Goal: a minimum direct gap of 3.818 eV, with a tolerance of 0.100 eV. Candidates: 9 crystals of space group C2/m that contain oxygen. Method: PBE in CP2K, one crystal per run.

Below, the formation energy of each candidate, taken from earlier calculations.

```
candidate  formation energy (eV/atom)
Ca2SnPbO6                      −1.887
LaAlSi2O7                      −2.936
AlInCu2O4                      −1.500
HfSn3O8                        −1.959
Ba2SnPbO6                      −1.861
Sr2ZrPbO6                      −2.493
Sr2SnPbO6                      −1.883
ZrHf4O10                       −3.505
La2O3                          −3.324
```

Earlier results for crystals of space group C2/m that contain oxygen show that a higher formation energy mostly goes with a smaller minimum direct gap. This guides the choice.

To begin, Sr2ZrPbO6 was calculated. It gives 1.770 eV. To bring the value up, the next candidate has a lower formation energy: La2O3 (−3.324 eV/atom). It returns 3.770 eV. This is the crystal that was looked for.